## Searching crystals of three elements for a given basal-plane lattice thermal conductivity at 300 K

Which of these 9 crystals of three elements has a basal-plane lattice thermal conductivity at 300 K of 4 W/(m K), within 1 W/(m K)? We find out by calculating one candidate after another with PET-OMat-S in UPET 0.3.1.

The mean atomic mass is known for all candidates. Here it is:

| candidate | mean atomic mass (u) |
|---|---|
| Cd2TeSe (P-4m2) | 108 |
| GaAl3N4 (P3m1) | 26 |
| Ga3AsP2 (I-4m2) | 58 |
| CaMg2As2 (P-3m1) | 48 |
| Al2InP3 (P3m1) | 44 |
| LiNbS2 (P6_3/mmc) | 41 |
| MgSiO3 (R-3) | 20 |
| SrSb2O6 (P-31m) | 47 |
| KYSe2 (R-3m) | 71 |

The choice is guided by earlier results for crystals of three elements, in which a higher mean atomic mass mostly meant a lower basal-plane lattice thermal conductivity at 300 K.

1. CaMg2As2 first. Its basal-plane lattice thermal conductivity at 300 K is 6 W/(m K).
2. Above target. Next is Ga3AsP2, with a higher mean atomic mass of 58 u. Result: 36 W/(m K).
3. The rule of thumb fails for Ga3AsP2: its result moves away from the target. The mean atomic mass is not the whole story, and we keep going. Since that is too high, we pick a crystal with a higher mean atomic mass, namely KYSe2 at 71 u. It gives 5 W/(m K).

That settles it. This crystal is the one looked for.